Among 12 crystals of space group P-4m2, one with an estimated Vickers hardness of 5.4 GPa is sought, within 0.3 GPa. The estimated Vickers hardness comes from LDA runs in CP2K, one candidate after the other. Earlier calculations give the bulk modulus of each candidate:

| candidate | bulk modulus (GPa) |
|---|---|
| GeSn2C | 85.30 |
| Ge3Sn | 62.55 |
| In2PN | 97.32 |
| GaInSb2 | 50.43 |
| In4Sb3P | 51.11 |
| Al2PN | 128.99 |
| SiC3 | 301.05 |
| AlIn3P4 | 75.26 |
| InAlSb2 | 51.47 |
| Si2GeC | 130.35 |
| Ga2PN | 128.22 |
| Al2GaInSb4 | 53.86 |

Among crystals of space group P-4m2, a higher bulk modulus has mostly gone with a higher estimated Vickers hardness in earlier results. The choice follows this trend.

The search starts with Ga2PN, which gives 10.7 GPa.

Too high. Next comes In2PN, with a lower bulk modulus of 97.32 GPa. Result: 5.7 GPa.

The result lies within the tolerance, so this is the crystal being sought.